Which of 11 crystals of three elements reaches a mean nearest-neighbour distance of 2.38 Å, within 0.03 Å? Candidates are calculated one after another with LDA in Quantum ESPRESSO.

The candidates, with their known mean atomic mass:

| candidate | structure | mean atomic mass (u) |
|---|---|---|
| WMo3N4 | P3m1 | 66 |
| SiPbO3 | Cm | 57 |
| AlIn3Sb4 | P-43m | 107 |
| TiSi4C5 | R3m | 22 |
| ZrHfN2 | P4/mmm | 74 |
| HfVSi2 | Pmmm | 71 |
| La4As3P | Pm-3m | 101 |
| NbAlN2 | P-3m1 | 37 |
| Ga6As5P | P3m1 | 69 |
| Pd2Pt4Ge3 | Amm2 | 135 |
| ZrPdGe | half-Heusler | 90 |

Among crystals of three elements, a higher mean atomic mass has mostly gone with a larger mean nearest-neighbour distance in earlier results. The search uses this to choose candidates.

The search starts with NbAlN2: mean nearest-neighbour distance is 2.07 Å. The value is too low. Ga6As5P, whose mean atomic mass is higher at 69 u, gives 2.40 Å. With this result inside the tolerance, this crystal is the answer. The search ends.